The question here is which of 13 crystals of space group Immm has a volume per atom of 24.3 Å³, within 0.7 Å³, with the volume per atom calculated for one candidate at a time at the WC level in SIESTA. The mean atomic mass of every candidate is already known and is listed in the following table.

| candidate | mean atomic mass (u) |
|---|---|
| ZrHf2TiO8 | 52.01 |
| ZrW2N3 | 83.49 |
| ZrMo2N3 | 54.19 |
| Sc4AlN5 | 27.68 |
| Hf3GeO8 | 61.34 |
| Cd3TeSe2 | 103.80 |
| ZrTiGe2O8 | 34.36 |
| GaIn3Te3Se | 109.49 |
| Ti2SiGeO8 | 27.04 |
| Ge2SnSe3 | 83.48 |
| Si3GeO8 | 23.74 |
| ZnHg2TeSe2 | 125.35 |
| K3BrCl2 | 44.68 |

Earlier results for crystals of space group Immm point to a common trend: where the mean atomic mass is higher, the volume per atom is mostly larger as well. This relation guided the choice of candidates.

Beginning with Hf3GeO8, one obtains a volume per atom of 11.8 Å³. As the result falls short of the target, the search turns to a crystal with a higher mean atomic mass, namely GaIn3Te3Se (109.49 u), and obtains 27.6 Å³. A straight line through the last two results puts the target at a mean atomic mass of about 99.43 u. Of the remaining candidates, Cd3TeSe2 comes nearest with 103.80 u, and it gives 24.3 Å³. As this result meets the target within the tolerance, this crystal is the one being looked for, and the search was complete after three runs.